# Solving for the biaxial strain in the (0001) plane at which AlGaSbAs (R3m) reaches a target volume per atom

The biaxial strain in the (0001) plane is varied for AlGaSbAs (R3m). The aim is a volume per atom of 24.59 Å³, with a tolerance of 0.10 Å³. VASP computes each run with PBEsol. The search is limited to the settings -3, -1.5, 0, +1.5 and +3 %.

We start at +1.5 %. The result is 26.30 Å³. The value so far is too high. We know that stretching a crystal usually gives it more volume. The next setting is therefore -1.5 %. It gives 25.15 Å³.

Draw a straight line through the last two points. It meets the target near -3.0 %. At -3 %, the closest setting, we get 24.59 Å³. This is within the tolerance. The search ends.